This record follows a search through 10 crystals of space group P3m1 for an effective electron mass of 0.41 mₑ, within 0.05 mₑ. Each candidate is calculated in turn with r2SCAN, using VASP. The crystal structures were relaxed beforehand with a different method, PBEsol. We already have the band gap of every candidate from earlier calculations. These values are:

```
candidate     band gap (eV)
La2AsN                  1.1
LaGdO3                  4.2
LaScSe3                 1.7
Sc2AsN                  1.3
Mg2Zn4Te3Se3            1.2
Si5PbC6                 0.5
Y2AsN                   1.6
LaAl3O6                 2.9
YAuTe2                  0.4
ScAlO3                  4.3
```

Earlier results for crystals of space group P3m1 show that those with a larger band gap mostly have a larger effective electron mass. This guides the choice of the next candidate.

1. First we calculate LaGdO3, which gives 0.89 mₑ.
2. Since the result exceeds the target, the next choice is LaAl3O6, whose band gap of 2.9 eV is smaller. It yields 1.46 mₑ.
3. With LaAl3O6 the value moved the wrong way, despite its band gap. Other factors matter too, and the search goes on. Since the result exceeds the target, the next choice is Si5PbC6, whose band gap of 0.5 eV is smaller. It yields 0.42 mₑ.

This crystal meets the target of 0.41 mₑ, and the search stops after three runs.